The in-plane stress of In3As2P (Imm2) should come to 1.2 GPa, within 0.1 GPa. The biaxial strain in the (001) plane that achieves this is sought with PBEsol in VASP 6.6.1. The available settings are -1.6, -0.8, +0.8 and +1.6 %, and nothing in between can be run.

A first calculation at -0.8 % returns -0.6 GPa.

Current value: too low. It is known that more stretching needs more tensile stress. Accordingly, +1.6 % comes next and gives 1.2 GPa.

Here the search ends, since the result is within the tolerance.